## A search among films with (010) faces that contain sulfur for a crystal with a given ionisation energy

The task is to find, among 10 films with (010) faces that contain sulfur, a crystal with an ionisation energy of 6.2 eV to within 0.1 eV. Each candidate is calculated in turn with PBEsol in VASP.

The table below gives the band gap of each candidate, taken from earlier calculations.

\begin{tabular}{lrrr}
\hline
candidate & crystal structure & film & band gap (eV) \\
\hline
MgPbS2(010) & Pmmn & 8.5 Å & 1.30 \\
Cd5Se2S3(010) & Cm & 8.4 Å & 1.53 \\
Cs2RbKS6(010) & Cm & 15.3 Å & 1.39 \\
Sc2S3(010) & C2/m & 5.5 Å & 1.40 \\
GaInS3(010) & Cc & 6.7 Å & 1.65 \\
Ge5Te4S(010) & Cm & 8.2 Å & 0.59 \\
MgCd3Se2S2(010) & Cm & 6.3 Å & 1.90 \\
HfSnS4(010) & Pc & 6.3 Å & 0.81 \\
Ge3TeSeS(010) & Cm & 9.9 Å & 0.58 \\
Mg3Se2S(010) & Cmc2\_1 & 10.8 Å & 2.72 \\
\hline
\end{tabular}

Since earlier results for films with (010) faces that contain sulfur show a larger band gap mostly accompanying a higher ionisation energy, the search among them relied on this tendency.

1. The first candidate is Cd5Se2S3(010), whose ionisation energy comes out as 5.9 eV.
2. With the result too low, the search moves to MgCd3Se2S2(010), whose band gap of 1.90 eV is larger, and obtains 5.9 eV.
3. Since the result lies below the target, we turn to a crystal with a larger band gap, namely Mg3Se2S(010) (2.72 eV), which yields 6.3 eV.

With 6.3 eV, Mg3Se2S(010) meets the target of 6.2 eV, and the search ends after three runs.